For MoGe (P2_13), we search for the biaxial strain in the (001) plane that brings the mean nearest-neighbour distance to 2.4819 Å, allowing a deviation of 0.0020 Å. All runs use PBEsol in GPAW 26.7.0. Only the following settings are available for runs: -1, 0, +1 and +2 %.

The run at +1 % comes first and gives 2.4928 Å.
At this stage the value is too high. Physics helps with the next step: stretching a crystal usually moves its atoms apart. We therefore choose 0 %, which gives 2.4848 Å.
Not far enough yet. The next setting along the same direction is -1 %, and it gives 2.4768 Å.
No setting meets the target of 2.4819 Å. Its value lies between the results for the neighbouring settings -1 % and 0 %, but both miss the tolerance. The nearer one is 0 %, which gives 2.4848 Å. Interpolating linearly between them, the target would be reached at about -0.4 %.